Which of 9 crystals that contain cadmium had a maximum zone-centre phonon frequency without LO shift of 158 cm⁻¹, to within 10 cm⁻¹, was determined by calculating one candidate at a time with optB88-vdW in SIESTA. Earlier calculations had already given the mean nearest-neighbour distance of every candidate. These values were as follows.

| candidate | mean nearest-neighbour distance (Å) |
|---|---|
| Cd2TeSe (R3m) | 2.7265 |
| CdHgSeS (R3m) | 2.6027 |
| CdCu (CsCl type) | 2.7611 |
| Cd2AsBr (R3m) | 2.6499 |
| Cd2AsCl (R3m) | 2.6257 |
| CdSe (wurtzite) | 2.6795 |
| Cd2AsI (R3m) | 2.6911 |
| ZnCdO2 (P-4m2) | 2.0604 |
| Zn2CdO3 (P6_3mc) | 2.0086 |

Among crystals that contain cadmium, a larger mean nearest-neighbour distance had mostly gone with a lower maximum zone-centre phonon frequency without LO shift in earlier results, and the candidates were chosen accordingly.

Calculation began with CdSe, whose maximum zone-centre phonon frequency without LO shift came out at 181 cm⁻¹. Since the value was above the target, the search moved to a larger mean nearest-neighbour distance with Cd2TeSe, at 2.7265 Å, which gave 175 cm⁻¹. The value lay above the target. CdCu, with a larger mean nearest-neighbour distance of 2.7611 Å, was calculated next and gave 163 cm⁻¹. The result matched the target of 158 cm⁻¹ within the tolerance, so this crystal was the one sought.